Looking through crystals that contain sodium for a set value of volume per atom

Our target is a volume per atom of 21.67 Å³, within 1.00 Å³, among 12 crystals that contain sodium. The volume per atom is calculated one crystal at a time with r2SCAN in VASP 6.6.1.

The mean atomic mass is already known for every candidate, as listed below.

| candidate | mean atomic mass (u) |
|---|---|
| NaH (I4/mmm) | 12 |
| NaInTe (P-6m2) | 88 |
| NaPbF3 (cubic perovskite) | 57 |
| NaGeI3 (cubic perovskite) | 95 |
| NaFe2P2 (P-3m1) | 39 |
| NaI (zinc blende) | 75 |
| NaF (CsCl type) | 21 |
| NaLa (WC type) | 81 |
| NaSrBr3 (cubic perovskite) | 70 |
| NaCu (CsCl type) | 43 |
| NaCaBr3 (cubic perovskite) | 61 |
| NaMgBr3 (cubic perovskite) | 57 |

The choice is guided by earlier results for crystals that contain sodium, in which those with a higher mean atomic mass mostly have a larger volume per atom. Our first calculation, for NaLa, gives 36.51 Å³. Since the result is above the target, we pick NaPbF3, with a lower mean atomic mass of 57 u. Result: 21.67 Å³. NaPbF3 meets the target with 21.67 Å³, after two runs in total.